**Finding a target work function among films with (11-20) faces that contain germanium**

This section looks for a work function of 3.99 eV, within 0.05 eV, among 17 films with (11-20) faces that contain germanium. We compute the work function of each candidate separately, with PBE in VASP. Earlier calculations give the mean nearest-neighbour distance of each candidate. The table lists these values.

```
candidate          crystal structure                    film  mean nearest-neighbour distance (Å)
NiPdGe(11-20)                   P3m1                   8.1 Å                               2.4206
Si4GeC(11-20)                      –  7 Å, Ge at the surface                               2.1225
Ni2Ru2SiGe(11-20)               P3m1                   6.2 Å                               2.4272
Co2NiSiGe(11-20)               P-6m2                   3.8 Å                               2.2973
GeSnC2(11-20)                    R3m                   5.1 Å                               1.7460
SrAlGe(11-20)                  P-6m2                   8.7 Å                               2.7862
GeSn2C(11-20)                   P3m1                   5.9 Å                               2.1999
Zr2Pt2SiGe(11-20)                R3m                   6.5 Å                               2.5737
Si4GePb(11-20)                  P3m1                   4.1 Å                               2.4192
GeSn(11-20)                NiAs type                   6.2 Å                               2.8241
Si3GeSnC3(11-20)                P3m1                   8.5 Å                               1.9570
Mg4SiGe(11-20)                  R-3m                   6.8 Å                               2.7272
LuAuGe(11-20)                 P6_3mc                   8.9 Å                               2.6797
Si2GeC(11-20)                    R3m                   6.8 Å                               2.0077
LaAl2Ge2(11-20)                P-3m1                   6.5 Å                               2.6579
EuGe2(11-20)                  P6/mmm                   8.8 Å                               2.7561
Pd2Ir2SiGe(11-20)               P3m1                   8.2 Å                               2.4453
```

Among films with (11-20) faces that contain germanium, earlier results link a larger mean nearest-neighbour distance to a smaller work function in most cases. This guides the search.

First comes GeSn2C(11-20). Its result is 4.09 eV. This lies above the target. We therefore try Co2NiSiGe(11-20), whose mean nearest-neighbour distance is larger, at 2.2973 Å. Its result is 4.58 eV. For Co2NiSiGe(11-20), the value moved away from the target, contrary to the rule of thumb. The mean nearest-neighbour distance alone does not decide the result. We continue. Since the result is too high, EuGe2(11-20) comes next. Its mean nearest-neighbour distance of 2.7561 Å is larger. The calculation gives 3.64 eV. A straight line through the last two results puts the target at a mean nearest-neighbour distance of about 2.5853 Å. Of the crystals left, Zr2Pt2SiGe(11-20) comes nearest, with 2.5737 Å. It gives 4.01 eV. This crystal meets the target of 3.99 eV. No more candidates need testing.